**Solution: choosing the share of Na replaced by Li that gives NaBr (rock salt) its wanted Debye temperature**

For NaBr (rock salt), find the share of Na replaced by Li at which the Debye temperature comes to 216.59 K within 3.00 K. Each run is a calculation with PBEsol in VASP. Only the following settings are available: 0, 25, 50, 75 and 100 %.

The first run, at 100 %, gives 279.36 K.

At the outermost setting the value was already too high. The remaining settings therefore all lie on one side, and 50 % comes next, giving 240.59 K.

By a linear estimate from the last two runs, the target lies near 19 %. The closest setting available, 25 %, gives 226.54 K.

A straight line through the last two runs reaches the target at about 7 %. The nearest available setting is 0 %, which gives 215.23 K.

Result: 0 %, where the value is 215.23 K. It took four runs to get there.